This section searches 13 crystals of two elements for one with a density of 6.6 g/cm³, to within 0.5 g/cm³. Candidates are calculated one at a time with PBEsol in VASP.

The mean atomic mass of every candidate is already known and is listed in the following table.

<table>
<tr><th>candidate</th><th>structure</th><th>mean atomic mass (u)</th></tr>
<tr><td>CdO2</td><td>CdI2 type</td><td>48</td></tr>
<tr><td>TiO2</td><td>P4_2/nmc</td><td>27</td></tr>
<tr><td>GaIn</td><td>zinc blende</td><td>92</td></tr>
<tr><td>AgPt</td><td>WC type</td><td>151</td></tr>
<tr><td>In3Sb</td><td>Fm-3m</td><td>117</td></tr>
<tr><td>CdSe2</td><td>fluorite</td><td>90</td></tr>
<tr><td>KBr</td><td>rock salt</td><td>60</td></tr>
<tr><td>Y3Mg</td><td>Fm-3m</td><td>73</td></tr>
<tr><td>AlAu</td><td>CsCl type</td><td>112</td></tr>
<tr><td>In3Sb</td><td>Cu3Au type</td><td>117</td></tr>
<tr><td>LaMg2</td><td>cubic Laves</td><td>63</td></tr>
<tr><td>VW3</td><td>Fm-3m</td><td>151</td></tr>
<tr><td>Hf2C</td><td>I4/mcm</td><td>123</td></tr>
</table>

Earlier results suggest a useful rule for crystals of two elements: where the mean atomic mass is higher, the density is mostly higher as well. The search followed this rule in choosing candidates.

Starting with AgPt, the calculated density is 16.1 g/cm³. This is too high, so a crystal with a lower mean atomic mass is tried next: Y3Mg, whose mean atomic mass is 73 u. It gives 4.2 g/cm³. A linear estimate from the two most recent results places the target near a mean atomic mass of 89 u. Among the crystals left, CdSe2, with 90 u, is closest and yields 6.3 g/cm³. This crystal therefore meets the target of 6.6 g/cm³, and no further candidates need to be examined.